We ask at which strain along [100] under uniaxial stress the volume per atom of Ca5CdO6 (Cm) reaches 15.82 Å³ within 0.01 Å³, and answer this with PET-OMAD-S calculations in UPET. We compute this quantity only at -1.5, -0.75, 0, +0.75 and +1.5 %.

At 0 %, the calculation yields 15.89 Å³. The value so far is too high. Since stretching a crystal usually gives it more volume, the next run uses -1.5 %, which gives 15.79 Å³.

A linear estimate from the last two runs puts the target near -1.05 %, so we run at -0.75 %, the closest available setting, and obtain 15.84 Å³. Between -1.5 % and -0.75 %, two adjacent settings, the result passes through the target of 15.82 Å³ without either run landing within the tolerance. The better of the two is -0.75 %, at 15.84 Å³. A linear estimate puts the crossing at roughly -1.05 %.